### Searching crystals that contain chlorine for a wanted value of density

Using r2SCAN+D3(BJ) in VASP, we calculated the density of one candidate at a time, looking among 10 crystals that contain chlorine for a value of 6.4 g/cm³ within 0.2 g/cm³.

Before any runs were made, the mean atomic mass of every candidate was available, and the table listed it.

| candidate | mean atomic mass (u) |
|---|---|
| LiCl (wurtzite) | 21.20 |
| PCl3 (P6_3) | 34.33 |
| HCl (Cmc2_1) | 18.23 |
| AuCl (P4_2/ncm) | 116.21 |
| Bi4S4I3Cl (Pm) | 115.03 |
| MgCl2 (Pmma) | 31.74 |
| MgCd2Cl6 (P-31m) | 51.31 |
| Na2La2NCl5 (I4/mmm) | 51.51 |
| Cs2CdCl2F2 (P4/mmm) | 69.59 |
| ZnCd2Cl6 (P-3m1) | 55.88 |

For crystals that contain chlorine, earlier results indicated that a higher mean atomic mass mostly went with a higher density. We used this to choose among the candidates.

Starting with HCl, we found a density of 1.7 g/cm³. The last value fell short of the target, so Bi4S4I3Cl, with its higher mean atomic mass of 115.03 u, was calculated next, giving 6.4 g/cm³. The value was close enough to 6.4 g/cm³, and the search stopped with this crystal.